Question: at which biaxial strain in the (001) plane does the strain normal to the plane of AuSn2 (Pbca) reach −0.956 %, within 0.200 %? Calculations with PBE in VASP 6.6.1 are used to answer it. The available settings are restricted to -1.5, -0.75, +0.75 and +1.5 %.

Starting point: −0.75 %, with a result of 0.809 %.
The current value is too high. Since a crystal that is stretched in a plane usually gets thinner across it, the next run moves to +1.5 %, which gives −1.610 %.
By a linear estimate through the last two points, the target lies at about +0.89 %. The next run uses +0.75 % and yields −0.851 %.
The result matches −0.956 % within the tolerance. The search ends here.

Below, the complete sequence of runs is given as a table, from first to last.

```
strain (%),normal strain (%)
-0.75,0.809
1.5,-1.610
0.75,-0.851
```